Selecting from crystals of space group P3m1 by density

Sought among 14 crystals of space group P3m1: a density of 6.728 g/cm³, within 0.100 g/cm³. Candidates are calculated one at a time with PET-MAD-S 1.6 in UPET 0.3.1. Already known mean atomic mass per candidate:

```
candidate   mean atomic mass (u)
BeGeAs2                    57.87
InAuSb2                   138.83
Ga5InN6                    45.62
Zr2VCN2                    45.57
AlGa5Sb6                   92.18
AlBSb2                     70.33
Al4B2As5N                  43.18
Pb2TeSe                   155.24
AlIn2Bi3                  147.26
CdHg2Te3                  149.40
InCuPd2                    97.80
Mg4TeSe2S                  51.85
Si6GeSn2C7                 35.16
Zn2HgTe2Se                110.92
```

The search is guided by earlier results for crystals of space group P3m1: where the mean atomic mass is higher, the density is mostly higher as well.

First candidate: Mg4TeSe2S, 3.179 g/cm³. Since the result falls short, the next pick has a higher mean atomic mass: AlIn2Bi3 at 147.26 u, yielding 6.751 g/cm³. This crystal is the one looked for, and the search ends here.